Reaching a wanted mean nearest-neighbour distance in CdHgTeSe (Pmm2): a scan of the biaxial strain in the (001) plane

The aim is to find the biaxial strain in the (001) plane at which the mean nearest-neighbour distance of CdHgTeSe (Pmm2) reaches 2.693 Å, within 0.001 Å. Calculations with PBEsol+SOC in VASP are used to answer this. At settings other than -3, -2, -1 and 0 %, no runs could be done.

The first run, at 0 %, gives 2.699 Å.

Up to this point the value was too high. It is known that stretching a crystal usually moves its atoms apart, so the search moved to -2 % and obtained 2.688 Å.

A straight line through the last two runs reaches the target at about -1.1 %. The nearest available setting is -1 %, which gives 2.693 Å.

This is within the tolerance, so the search ended after three runs.